Which share of S replaced by Te gives GaIn3Se3S (P3m1) a density of 5.30 g/cm³, within 0.02 g/cm³? We address this with MACE-MPA-0+D3(BJ) calculations in MACE 0.3.16. Calculations are available only at 0, 33.3, 66.7 and 100 %.

The initial setting is 100 %. It yields 5.43 g/cm³.

At the edge of the available range, the first setting gives a value above the target. The search is thus restricted to one side. Setting 66.7 % is tried next and yields 5.30 g/cm³.

This agrees with the target within the tolerance, and the search ends.